### Screening crystals of space group P4/mmm by their mean nearest-neighbour distance

Calculations with vdW-DF-C09 in SIESTA 5.4.2 are used to identify which of 16 crystals of space group P4/mmm reaches a mean nearest-neighbour distance of 2.915 Å, within 0.040 Å, by taking the candidates one at a time.

Below, the candidates are listed together with their mean atomic mass, which is already known.

```json
[
  {"candidate": "PbSnS2", "mean atomic mass (u)": 98},
  {"candidate": "Sr2ZrHfO6", "mean atomic mass (u)": 54},
  {"candidate": "InSb", "mean atomic mass (u)": 118},
  {"candidate": "Ba2SO", "mean atomic mass (u)": 81},
  {"candidate": "Cd4Se3S", "mean atomic mass (u)": 90},
  {"candidate": "ZrAl", "mean atomic mass (u)": 59},
  {"candidate": "Sr2HfSnO6", "mean atomic mass (u)": 57},
  {"candidate": "Sr2TeS", "mean atomic mass (u)": 84},
  {"candidate": "Sr2TiTaO6", "mean atomic mass (u)": 50},
  {"candidate": "CoCu3", "mean atomic mass (u)": 62},
  {"candidate": "WSO2", "mean atomic mass (u)": 62},
  {"candidate": "ZrHfSi2", "mean atomic mass (u)": 81},
  {"candidate": "ZnCuO2", "mean atomic mass (u)": 40},
  {"candidate": "Sr2HfPbO6", "mean atomic mass (u)": 66},
  {"candidate": "MgZnO2", "mean atomic mass (u)": 30},
  {"candidate": "Ti5Ru3", "mean atomic mass (u)": 68}
]
```

Earlier results for crystals of space group P4/mmm show that those with a higher mean atomic mass mostly have a larger mean nearest-neighbour distance as well. This trend guides the choice of which candidate to try next.

1. The search begins with ZrHfSi2, which yields 2.670 Å.
2. Being below the target, the result points toward a higher mean atomic mass, so we calculate PbSnS2 (98 u) and find 2.938 Å.

This crystal is therefore the one the search was looking for.